**Pressure as a control on the maximum atomic spin moment of FeCoAgPb (F-43m)**

I sought the pressure at which the maximum atomic spin moment of FeCoAgPb (F-43m) comes to 2.955 μB with a tolerance of 0.006 μB, running PBEsol calculations in SIESTA at several settings. The crystal structures used here had previously been relaxed with PBE. Calculations are available only at the following settings: 0, 3, 6 and 12 GPa.

A first calculation at 0 GPa yields 2.991 μB. I began at one end of the range of settings, and the result there was too high. All remaining candidates lie on the opposite side, so the second run uses 6 GPa. It gives 2.923 μB.

A linear estimate from the last two results places the target near 3.2 GPa. I therefore ran at 3 GPa, the closest setting available, which gives 2.957 μB. This meets the target of 2.955 μB within the tolerance, which concludes the search.

For reference, I collect every run from this section in the following table, in the order in which they were carried out.

| pressure (GPa) | max. spin moment of an atom (μB) |
|---|---|
| 0 | 2.991 |
| 6 | 2.923 |
| 3 | 2.957 |